Aim: find which of 11 crystals that contain scandium reaches a band gap of 1.626 eV, give or take 0.100 eV. Method LDA, program VASP, one crystal at a time.

From earlier calculations I already have the mean nearest-neighbour distance of each candidate:

```
candidate,mean nearest-neighbour distance (Å)
Sc2GaPO7 (Cm),1.7191
ScInN2 (R-3m),2.2455
ScGaO3 (P6_3/mmc),1.9502
LaScN2 (P4/mmm),2.4446
Sc4GaN5 (C2/m),2.1792
ScAlN2 (P-6m2),2.0180
Sc2ZrHfIn2Co4 (Amm2),2.5456
YSc2AlGaIn3N8 (Cm),2.1980
RbScO2 (R-3m),2.2947
Sc2ZnSe2S2 (Cmm2),2.3784
ScTaSn2O6 (P4/mmm),2.1142
```

For crystals that contain scandium, earlier results suggest that the band gap is mostly smaller where the mean nearest-neighbour distance is larger. I pick candidates on that basis. I begin with ScGaO3 and get 2.984 eV. The result is too high. Next is Sc4GaN5, with a mean nearest-neighbour distance of 2.1792 Å, which is larger. It gives 0.245 eV. Drawing a straight line through the last two points, I expect the target near a mean nearest-neighbour distance of 2.0637 Å. I take ScAlN2 (2.0180 Å) and get 1.578 eV. That is the one. I stop here.